**Searching crystals of space group Fd-3m that contain sulfur for a target lattice parameter a**

Search over 8 crystals of space group Fd-3m that contain sulfur. Target lattice parameter a: 10.15 Å within 0.09 Å. Each candidate is a separate PBE calculation in VASP.

The mean atomic mass is already known for every candidate:

```json
[
  {"candidate": "CsOs2S6", "mean atomic mass (u)": 78},
  {"candidate": "TiS2", "mean atomic mass (u)": 37},
  {"candidate": "KOs2S6", "mean atomic mass (u)": 68},
  {"candidate": "Fe3S4", "mean atomic mass (u)": 42},
  {"candidate": "RbOs2S6", "mean atomic mass (u)": 73},
  {"candidate": "PtS2", "mean atomic mass (u)": 86},
  {"candidate": "CsW2S6", "mean atomic mass (u)": 77},
  {"candidate": "CsAlS2", "mean atomic mass (u)": 56}
]
```

Earlier results for crystals of space group Fd-3m that contain sulfur show a trend. Those with a higher mean atomic mass mostly have a larger lattice parameter a. This guides the choice of the next candidate.

The first candidate is CsW2S6. Its lattice parameter a comes out as 12.61 Å.

That is too high. Next comes a crystal with a lower mean atomic mass: Fe3S4, at 42 u. It gives 9.48 Å.

That is too low. Next comes a crystal with a higher mean atomic mass: CsAlS2, at 56 u. It gives 10.21 Å.

The target was 10.15 Å. This crystal meets it. No further candidates are needed.